### Finding the pressure that gives HfSnO4 (R-3m) a target band gap

At what pressure does HfSnO4 (R-3m) reach a band gap of 4.52 eV, to within 0.05 eV? To find out, we run GLLB-SC calculations in GPAW 26.7.0 at several settings. Before these calculations, the crystal structures had been relaxed with PBEsol. The settings available for a run are 0, 5, 10, 15 and 20 GPa, and nothing in between.

Running at 0 GPa first, we obtain 4.26 eV.

With the first run at the end of the range already too low, every remaining candidate lies on one side. The workflow picks 5 GPa and obtains 4.52 eV.

This meets the target within the tolerance. The search took two runs in total.